**Screening crystals that contain zinc for a set mean nearest-neighbour distance**

Among 10 crystals that contain zinc, we search for one with a mean nearest-neighbour distance of 1.99 Å, within 0.04 Å, calculating each candidate in turn with MACE-MPA-0 in MACE 0.3.16. The search can draw on the mean atomic mass, known for all candidates and listed below.

| candidate | structure | mean atomic mass (u) |
|---|---|---|
| CdZnS2 | F-43m | 60.48 |
| Mg6ZnCdSe8 | C2/m | 59.71 |
| ZnPbSe2 | R-3m | 107.63 |
| Zn4AsPH2O10 | P1 | 29.41 |
| MgZn2CdSi2O8 | C2/m | 32.26 |
| Ta2ZnCdO7 | Imma | 59.24 |
| Zn2Pt | antifluorite | 108.61 |
| Mg3ZnO4 | Pm | 25.29 |
| ZnCd2HgSe4 | Pm | 100.83 |
| MgZn4O5 | Imm2 | 36.58 |

For crystals that contain zinc, earlier results link the two properties: where the mean atomic mass is higher, the mean nearest-neighbour distance is mostly larger too. That pattern steers the search. CdZnS2 goes first, with a mean nearest-neighbour distance of 2.43 Å. Too high. We turn to Mg3ZnO4, whose mean atomic mass is lower at 25.29 u, and obtain 1.99 Å. That matches the target of 1.99 Å, and the search ends after two runs.